Using r2SCAN in VASP 6.6.1, we search for the strain along [010] under uniaxial stress at which the volume per atom of Ti3Sn (Cmcm) lies within 0.01 Å³ of 17.99 Å³. Runs are available only at -1, 0, +1 and +2 %, and no intermediate settings may be used.

A first calculation at 0 % yields 17.83 Å³.

At this stage the value is too low. It is known that stretching a crystal usually gives it more volume, and so the setting +2 % should bring the value closer to the target. The run gives 17.98 Å³. Since this is close enough to the target of 17.99 Å³, no further runs are needed.